Calculations with MACE-MPA-0 in MACE 0.3.16 are made, candidate by candidate, to find which of 9 crystals of four elements reaches a density of 4.46 g/cm³ within 0.10 g/cm³.

Values of mean atomic mass, already known, are tabulated for the candidates below.

```
candidate	structure	mean atomic mass (u)
MnFeNiPd	Pmmm	68.97
MgZnPb6Se8	P2/m	122.79
La2YNbO7	Ama2	51.97
Sc2TiBiO6	R32	44.28
Cr4InCuS8	F-43m	45.92
Li2NbMnO4	Imma	28.21
Al3Ga3PN5	Cm	32.59
Pr3BePSe4	P-43m	86.51
SrZrCO	P3m1	51.71
```

Earlier results for crystals of four elements show that those with a higher mean atomic mass mostly have a higher density. For crystals of four elements, this is used to guide the choice.

1. For La2YNbO7, the first candidate, a density of 5.90 g/cm³ is obtained.
2. As the last value lies above the target, Li2NbMnO4, with a lower mean atomic mass of 28.21 u, follows. It yields 4.45 g/cm³.

The crystal sought is thereby found, and no further candidates are examined.